Target density among crystals that contain indium

Among 16 crystals that contain indium, one with a density of 9.789 g/cm³ (tolerance 0.200 g/cm³) is sought. Each candidate is calculated in turn with PBEsol in VASP 6.6.1.

Known mean atomic mass of each candidate:

| candidate | mean atomic mass (u) |
|---|---|
| Al3Ga4InSb8 (R3m) | 90.5 |
| In5As3P2 (Imm2) | 86.1 |
| ZnAl3In (P-1) | 52.2 |
| LiIn2Bi (Heusler) | 111.4 |
| GaIn2Te2Se (Immm) | 105.6 |
| Al2In2BiSbAs2 (Pmm2) | 95.5 |
| AlGaInSb2As (C2) | 88.3 |
| AlIn3SbAsP2 (Cm) | 78.8 |
| GaIn2Bi3 (I-4m2) | 154.4 |
| InAg3 (Cmmm) | 109.6 |
| GaIn3Sb2P2 (R3m) | 90.0 |
| YIn3N4 (R-3m) | 61.2 |
| ScGa4In3N8 (P1) | 48.8 |
| LuGaIn2 (P4/mmm) | 118.6 |
| Al3InAs2P2 (Amm2) | 50.9 |
| GaIn2TlTe4 (I222) | 126.8 |

Among crystals that contain indium, a higher mean atomic mass has mostly gone with a higher density in earlier results, and the choice follows this. ScGa4In3N8 comes first and yields 6.144 g/cm³. Below the target, so a higher mean atomic mass is needed: InAg3, at 109.6 u, gives 9.929 g/cm³. So this crystal is the one sought.